The aim is to find, among 9 films with (110) faces that contain rhenium, one with a density of states near the Fermi level of 1.02 states/eV per atom to within 0.02 states/eV per atom. I compute the density of states near the Fermi level for one candidate at a time using PBEsol in VASP. The mean nearest-neighbour distance of each candidate is known from earlier calculations and is listed in the table below.

```
candidate,crystal structure,film,mean nearest-neighbour distance (Å)
Re2Si(110),I4/mmm,10.3 Å,2.52
ReWMo(110),–,"9 Å, Re at the surface",2.62
ReTe2(110),Pa-3,6.9 Å,2.58
Hf2ZnRe(110),Heusler,4.6 Å,2.66
TaRe2(110),I4/mmm,8.9 Å,2.62
LuAlNiRe(110),F-43m,8.9 Å,2.55
PtReTe2S2(110),Imm2,15.3 Å,2.43
MnRh2Re(110),–,"8 Å, Re at the surface",2.58
TaReTe2S2(110),Imm2,15.3 Å,2.48
```

Since earlier results for films with (110) faces that contain rhenium mostly pair a larger mean nearest-neighbour distance with a higher density of states near the Fermi level, I use the mean nearest-neighbour distance to pick which candidate to try.

For the first candidate, MnRh2Re(110), the calculation gives 1.22 states/eV per atom. Too high. A crystal with a smaller mean nearest-neighbour distance comes next, namely Re2Si(110) at 2.52 Å, which gives 0.63 states/eV per atom. Drawing a straight line through the two most recent results, I place the target at a mean nearest-neighbour distance of about 2.56 Å. Among those left, LuAlNiRe(110) (2.55 Å) lies nearest and gives 1.04 states/eV per atom. This crystal is the one sought, as its value is close enough to 1.02 states/eV per atom to meet the tolerance.